Candidates from 15 crystals that contain lead are calculated one by one with MACE-MPA-0 in MACE until one has a volume per atom of 21.652 Å³ within 0.800 Å³.

The table gives the known mean atomic mass of each candidate.

```
candidate    structure  mean atomic mass (u)
SiSn2PbO8        I-4m2                    50
CaTa2Pb2        P4/nmm                   163
ZrHfSnPb3O9       P3m1                    77
HfRuPb2O6         I4/m                    79
LaSn2PbO6          R32                    68
ZrRuPb2O6          R3m                    70
Sn2Pb2Te3Se     P4/mmm                   139
Pb4Te3Se          C2/m                   161
RuSnPb2O6       P4/mmm                    73
Zn2FeRu3Pb2       I4mm                   113
Ni6PbSb         P4/mmm                    85
Au4SnPbP4         Amm2                   124
Ti3PbO8           Cmmm                    40
BaZn3Pb2O6          C2                    70
GePbSe2         P4/mmm                   109
```

For crystals that contain lead, earlier results indicate that the volume per atom is mostly larger where the mean atomic mass is higher. This guides the choice.

We start with BaZn3Pb2O6, whose volume per atom comes out as 16.729 Å³. The value falls short of the target, so Ni6PbSb, with a higher mean atomic mass of 85 u, comes next and gives 13.313 Å³. The result for Ni6PbSb moved away from the target, against the rule of thumb, so the mean atomic mass is not all that counts. The search continues. Since the result is too low, we turn to a higher mean atomic mass and take Au4SnPbP4 (124 u). It gives 21.431 Å³. It is thus the crystal sought, identified after three runs.